**Share of Mg replaced by Zn as a means of setting the mean nearest-neighbour distance of Mg2SiGeN4 (Pc)**

The aim is to find, by calculation with PET-MAD-S 1.6+D3(BJ) in UPET, the share of Mg replaced by Zn for which the mean nearest-neighbour distance of Mg2SiGeN4 (Pc) equals 1.8378 Å within 0.0006 Å. Calculations are available at 0, 25, 50, 75 and 100 % and at no other settings.

The first run, at 50 %, gives 1.8424 Å.

The value exceeds the target, but one run alone does not reveal which way the setting should change. A second run at 100 % gives 1.8379 Å.

That is close enough to the target of 1.8378 Å, so no further run is needed.